The task is to find a maximum zone-centre phonon frequency without LO shift of 711 cm⁻¹, within 20 cm⁻¹, among 13 crystals that contain barium. Candidates are calculated one at a time using SevenNet-0 in SevenNet. The known mean atomic mass of all candidates is listed in the following table.

```
candidate             mean atomic mass (u)
BaSrZr2O6 (R3m)                       50.3
Ba2TlReO6 (Fm-3m)                     76.1
Ba3Zr2TaO9 (P4/mmm)                   61.3
BaFe2AsP (I4mm)                       71.0
Ba2SrCaAg4Bi4 (C2/m)                 139.1
BaSnPbO4 (Cmc2_1)                     75.3
Ba2NbFeO6 (Amm2)                      51.9
BaCdSbF (P4/nmm)                      97.6
Ba2Zr3PbO9 (P4/mmm)                   60.0
Ba2CaTi3O9 (P4/mmm)                   40.2
Ba2NbInO6 (P4/mmm)                    57.8
BaRu2SnO6 (Imm2)                      55.4
Ba3CaMg2B3O9F3 (R3)                   35.0
```

Among crystals that contain barium, a higher mean atomic mass has mostly gone with a lower maximum zone-centre phonon frequency without LO shift in earlier results, and the search uses this as a guide.

We begin with BaCdSbF, which gives 219 cm⁻¹. The value is short of the target, so we pick BaSrZr2O6, whose mean atomic mass is lower at 50.3 u. The calculation gives 799 cm⁻¹. A straight line through the last two results puts the target at a mean atomic mass of about 57.5 u. Of the remaining candidates, Ba2NbInO6 comes nearest (57.8 u), and it gives 696 cm⁻¹. This crystal falls within the tolerance and is therefore the match. The search took three runs.